## Finding a crystal with a wanted band gap among crystals that contain oxygen

Among 12 crystals that contain oxygen, we want one with a band gap of 1.52 eV, accepting a deviation of up to 0.20 eV. The candidates are run one by one with r2SCAN in VASP 6.6.1. The crystal structures were relaxed beforehand with HSE06+D3, a different method from the one used for these values.

The candidates and their known mean atomic mass are listed in the table.

```
candidate	structure	mean atomic mass (u)
CO2	P4_2/mnm	14.7
CO2	Pa-3	14.7
H4CN2O	P-42_1m	7.5
N2O	Pnma	14.7
SO2	Aea2	21.4
CO2	Cmce	14.7
CO2	Pbcn	14.7
CO2	rutile	14.7
AsOF	Cc	36.6
CO2	Pnma	14.7
HgO	C2/c	108.3
HgO	Pnma	108.3
```

Earlier results for crystals that contain oxygen show that those with a higher mean atomic mass mostly have a smaller band gap. We use this to guide the choice of candidates.

The first candidate is CO2 (Pnma), and its band gap comes out as 7.26 eV.

Too high. We therefore moved to a higher mean atomic mass and took HgO (C2/c), with 108.3 u. It yields 1.66 eV.

With this value inside the tolerance, the search is complete and this crystal is the answer.